### Using the biaxial strain in the (010) plane to reach a given volume per atom for Y2HSe2I (Pmm2)

We look for the biaxial strain in the (010) plane that brings the volume per atom of Y2HSe2I (Pmm2) to 22.1 Å³, with a tolerance of 0.1 Å³, using PBEsol calculations in VASP. Calculations are possible at -3, -1.5, 0, +1.5 and +3 %, but not at any setting in between.

We start at 0 %, which gives 23.3 Å³. At this stage the value is too high. We know that stretching a crystal usually gives it more volume, so we move to -1.5 % and obtain 22.7 Å³. A linear estimate from the last two runs puts the target at about -3.0 %. The nearest setting we can use is -3 %, giving 22.1 Å³. As this falls within the tolerance, we stop the search, having made three runs in total.

For reference, all of the runs are collected in the following table in the order they were made.

```
strain (%)  volume per atom (Å³)
0                           23.3
-1.5                        22.7
-3                          22.1
```